Among 12 crystals of space group Cm, we look for a band gap of 0.436 eV, within 0.080 eV. Calculations with PBEsol in ABINIT handle one candidate at a time.

The following table lists the known mean atomic mass of each candidate:

| candidate | mean atomic mass (u) |
|---|---|
| Ga4SbAs2P | 73 |
| Ge7Sn | 78 |
| Ga2In2SbAsP2 | 78 |
| AlBP2 | 25 |
| Cd4Te2SeS | 102 |
| Tl2Bi2Te3Se | 161 |
| HfTiTaVSi8 | 57 |
| ScAl2Ga2InN6 | 36 |
| Sc2Al3GaN6 | 27 |
| Al4GaAs2P3 | 42 |
| YScAlGaN4 | 36 |
| TiSiSb2O | 67 |

Among crystals of space group Cm, a higher mean atomic mass usually goes with a smaller band gap. The search uses this as a guide.

The search opens with Tl2Bi2Te3Se. Its band gap is 0.199 eV. This is below the target. A candidate with a lower mean atomic mass should help, and Cd4Te2SeS has one, at 102 u. Its result is 0.400 eV. That makes this crystal the answer. It took two runs to find it.